Calculations with PBE in VASP 6.6.1 are made for one candidate at a time, to find which of 11 films with (100) faces has an electron affinity of 4.8 eV within 0.1 eV. The table below lists the band gap of the candidates as known from earlier calculations.

| candidate | crystal structure | film | band gap (eV) |
|---|---|---|---|
| Sr4As2O(100) | I4/mmm | 9.7 Å | 0.50 |
| CaMnO3(100) | Pnma | 8.0 Å | 0.25 |
| AlGa4P5(100) | Imm2 | 5.8 Å | 0.52 |
| BeO(100) | P4_2/mnm | 11.6 Å | 5.75 |
| Al3B2P5(100) | Imm2 | 3.6 Å | 1.44 |
| Ga3Sb2As(100) | Imm2 | 8.6 Å | 0.69 |
| Al4InSb5(100) | Imm2 | 4.5 Å | 1.40 |
| Sc2GeTe3Se(100) | Imm2 | 5.8 Å | 0.86 |
| Al2GaAs3(100) | Imm2 | 6.1 Å | 0.35 |
| Si2C(100) | Imm2 | 6.5 Å | 0.34 |
| Cs2S3(100) | Cmc2_1 | 15.7 Å | 1.44 |

It is known from earlier results for films with (100) faces that the electron affinity is mostly smaller when the band gap is larger. The search is directed accordingly.

The search starts with Al3B2P5(100), giving 4.2 eV. As the value is too low, Ga3Sb2As(100) is calculated next, its band gap being smaller at 0.69 eV. The result is 4.0 eV. For Ga3Sb2As(100), the value departs from the target against expectation. Evidently more than the band gap matters, and further candidates are calculated. As the value is too low, Si2C(100) is calculated next, its band gap being smaller at 0.34 eV. The result is 4.8 eV. This crystal matches the target of 4.8 eV, and the search is stopped.